This brief searches 14 crystals of space group R3m for a minimum direct gap of 2.3 eV within 0.1 eV. Candidates are calculated one by one with mBJ in VASP. Structures come from an earlier relaxation with PBEsol. Listed below is the mean atomic mass of each candidate, known beforehand.

| candidate | mean atomic mass (u) |
|---|---|
| Ga2Cd3O6 | 52.06 |
| Cu3TeS3Cl | 56.23 |
| ScAgO2 | 46.21 |
| GaAlP2 | 39.66 |
| MgGeSeS | 51.99 |
| Al3In2N5 | 38.06 |
| AlGa3AsP3 | 50.50 |
| CuAsS2 | 50.65 |
| ZnBe3Te4 | 75.35 |
| ScAlN2 | 24.99 |
| MgGeN2 | 31.24 |
| ScAlCdO4 | 35.48 |
| Al5As2P3 | 37.77 |
| ScAlMgO4 | 22.89 |

Earlier results suggest that, within crystals of space group R3m, the minimum direct gap is mostly smaller where the mean atomic mass is higher. This informs the next choice.

1. First comes CuAsS2. Its minimum direct gap is 1.0 eV.
2. Below target. Next is ScAlCdO4, whose mean atomic mass is lower, at 35.48 u. It returns 3.2 eV.
3. A straight line through the last two results puts the target at a mean atomic mass of about 41.69 u. Of those left, GaAlP2 comes nearest (39.66 u) and gives 2.8 eV.
4. A linear estimate from the last two results places the target near a mean atomic mass of 44.88 u. The closest remaining candidate is ScAgO2, at 46.21 u, which gives 3.4 eV.
5. Contrary to the rule of thumb, the result for ScAgO2 moves away from the target, so the mean atomic mass is only a rough guide. The search continues. As the value is above the target, AlGa3AsP3 is chosen next for its higher mean atomic mass of 50.50 u. It yields 2.3 eV.

The search ends with this crystal, which meets the target after five runs.